Worked example: which strain along [1-100] under uniaxial stress yields the wanted density for WO3 (P6/mmm)

We want the strain along [1-100] under uniaxial stress at which WO3 (P6/mmm) has a density of 6.361 g/cm³. A deviation of up to 0.009 g/cm³ is acceptable. The calculations use PBEsol in VASP. The allowed settings are 0, +1, +2 and +3 %, and no others.

A first calculation at +2 % yields 6.289 g/cm³.

Physics helps here: stretching a crystal usually lowers its density. The current value is too low. So we move to 0 %. Its result is 6.382 g/cm³.

The results at 0 % and +2 % bracket the target. The next run is at +1 %, between the two. This gives 6.335 g/cm³.

No available setting meets the tolerance. The target 6.361 g/cm³ falls between the results for 0 % and +1 %, which are neighbours. We report 0 % as the closest, giving 6.382 g/cm³. Linear interpolation puts the target near +0.4 %.